The aim is the biaxial strain in the (0001) plane giving MgZnO2 (P3m1) a density of 4.49 g/cm³, within 0.01 g/cm³, found by LDA calculations in VASP 6.6.1. Results are available solely for -2, -1, 0, +1 and +2 %.

At 0 % the result is 4.40 g/cm³. It is known that stretching a crystal usually lowers its density. As the value obtained so far is too low, −2 % is chosen next and yields 4.49 g/cm³. As this lies within the tolerance, no further runs are needed. The search took two runs.